## Searching single layers that contain chlorine for a target electron affinity

We seek, among 11 single layers that contain chlorine, a crystal whose electron affinity equals 4.14 eV to within 0.10 eV, calculating the electron affinity of each candidate in turn with VASP 6.6.1 using r2SCAN. The crystal structures used here had previously been relaxed with PBE.

Earlier calculations provide the band gap for every candidate, as summarised below.

| candidate | band gap (eV) |
|---|---|
| LiAlCl4 | 5.4 |
| PbBrCl | 3.3 |
| MgCdCl4 | 4.9 |
| HgSnCl4 | 2.1 |
| LiGaCl4 | 3.9 |
| MgZnCl4 | 5.2 |
| LiInCl4 | 4.0 |
| MnCl3 | 0.4 |
| PbCl2 | 3.5 |
| FeCl3 | 1.5 |
| Mg2Br3Cl | 5.7 |

For single layers that contain chlorine, earlier results show that the band gap and the electron affinity mostly move in opposite directions, with a larger band gap usually coinciding with a smaller electron affinity, and the search made use of this. The search starts with HgSnCl4, for which the calculation gives 4.97 eV. Because the last value is too high, PbBrCl is chosen next for its larger band gap of 3.3 eV, yielding 4.17 eV. As this result meets the target within the tolerance, this crystal is the one being looked for, and the search was complete after two runs.